Task: set the shear strain between [1-100] and [0001] so that the minimum direct gap of Ga3As2P (P3m1) is 1.449 eV, within 0.006 eV. Method: GLLB-SC. Program: GPAW 26.7.0. The crystal structures were relaxed beforehand with PBEsol, a different method. Calculations can be done at 0, +1.12, +2.25 and +3.38 % and at no other setting.

Run 1 is at 0 %. It gives 1.508 eV.

Run 1 was at an end of the available range. The value was too high. The search continues on the one remaining side. Setting +1.12 % gives 1.486 eV.

A straight line through the last two runs reaches the target at about +3.0 %. The nearest available setting is +3.38 %. It gives 1.392 eV.

The last two runs define a straight line. It meets the target near +2.0 %. The closest setting is +2.25 %, which gives 1.445 eV.

This lies within the tolerance. The search is complete after four runs.